This search runs through 15 crystals that contain boron, one PBE+D3(BJ) calculation in GPAW at a time, until a band gap of 0.4 eV, within 0.1 eV, turns up. The atomic positions and cell shapes are relaxed beforehand with PBE.

We already know the mean atomic mass for all candidates. Here are the values.

| candidate | structure | mean atomic mass (u) |
|---|---|---|
| Al2GaBN4 | I-42m | 24 |
| AlB5P6 | Cm | 22 |
| BAsO4 | I-4 | 25 |
| AlBSbP | Pmm2 | 48 |
| Al4GaInB2P8 | Pm | 35 |
| InBAsP | P3m1 | 58 |
| Al2GaBN4 | I-4 | 24 |
| GaBP2 | P3m1 | 36 |
| BAs | zinc blende | 43 |
| AlB2AsP2 | P3m1 | 31 |
| Ag2B | rutile | 76 |
| InBSbP | Pmm2 | 70 |
| LiBC | P6_3/mmc | 10 |
| Hg2B | rutile | 137 |
| AlB7N8 | Cm | 13 |

In earlier results for crystals that contain boron, candidates whose mean atomic mass is higher mostly have a band gap that is smaller. This guides which one the search tries.

We begin with BAsO4, which gives 4.5 eV. To bring the value down, we try Ag2B, with a mean atomic mass of 76 u, which is higher. It returns 0.0 eV. A linear estimate places the target at a mean atomic mass of about 71 u. The candidate nearest to that is InBSbP, at 70 u, and it gives 0.0 eV. That is too low, so we pick a crystal with a lower mean atomic mass: InBAsP, with 58 u. It gives 0.0 eV. The result falls short. The next candidate, AlBSbP, has a lower mean atomic mass of 48 u and yields 0.0 eV. To raise the value, we try GaBP2, with a mean atomic mass of 36 u, which is lower. It returns 0.4 eV. This is the crystal the search is after, found after six runs.